The aim was to find the strain along [001] under uniaxial stress for which BeSiN2 (I-42d) has a minimum direct gap of 3.640 eV, to a tolerance of 0.010 eV. Calculations were carried out with PBE in VASP 6.6.1. Runs are available at -1.2, 0, +1.2 and +2.4 % and at no other settings.

An initial calculation at -1.2 % returned 3.423 eV.

An extreme setting was used for the first run, and its value fell short of the target. The remaining candidates therefore all lay to one side of it. Moving to 0 % gave 3.564 eV.

From a linear estimate through the last two runs, the target should be reached at roughly +0.6 %. At +1.2 %, the closest accessible setting, the value was 3.641 eV.

The result is within the tolerance, and no further runs were needed. In total the search took three runs.

The table below lists all runs described above in the order in which they were carried out.

| strain (%) | minimum direct gap (eV) |
|---|---|
| -1.2 | 3.423 |
| 0 | 3.564 |
| 1.2 | 3.641 |